Among 13 crystals of the Cu3Au type, a crystal with a bulk modulus of 170.1 GPa, within 10.0 GPa, is sought. Candidates are calculated one after the other with LDA in SIESTA.

The following table lists the formation energy of the candidates, taken from earlier calculations.

| candidate | formation energy (eV/atom) |
|---|---|
| Mg3Sb | -0.22 |
| FeNi3 | -0.07 |
| PtW3 | -0.04 |
| PdPt3 | -0.03 |
| GaAu3 | -0.06 |
| HfZn3 | -0.21 |
| TaZn3 | -0.11 |
| Ni3Sn | -0.18 |
| Fe3Sn | 0.15 |
| Au3Sn | -0.03 |
| Mg3P | -0.18 |
| NiPd3 | 0.05 |
| Mg3Sn | -0.19 |

For crystals of the Cu3Au type, it is known from earlier results that a higher formation energy mostly goes with a higher bulk modulus. Candidates are chosen with this in mind.

1. A first calculation was made for Mg3P, giving 55.4 GPa.
2. To bring the result up, a candidate with a higher formation energy is needed. The next calculation is for GaAu3, with a formation energy of -0.06 eV/atom, and gives 163.3 GPa.

The result matches the target, 170.1 GPa, and this crystal is accepted. The search is completed after two runs.